The task is to find the biaxial strain in the (0001) plane that gives In2SeS (P-3m1) a maximum zone-centre phonon frequency without LO shift of 294.62 cm⁻¹. The result may differ from the target by 1.00 cm⁻¹. Each run uses PBE+D3(BJ) in GPAW 26.7.0. The available settings are limited to -4.5, -3, -1.5 and 0 %.

A first calculation at -1.5 % yields 285.05 cm⁻¹.
The value so far is too low. The direction of change is not yet known. A run at 0 % is made to find it. It gives 275.46 cm⁻¹.
A straight line through the last two runs reaches the target at about -3.0 %. The nearest available setting is -3 %. It gives 294.49 cm⁻¹.
This value is close enough to 294.62 cm⁻¹. The search ends after three runs.

Here is the complete list of runs described above. They appear in the order in which they were carried out.

| strain (%) | max. phonon at Γ, no LO shift (cm⁻¹) |
|---|---|
| -1.5 | 285.05 |
| 0 | 275.46 |
| -3 | 294.49 |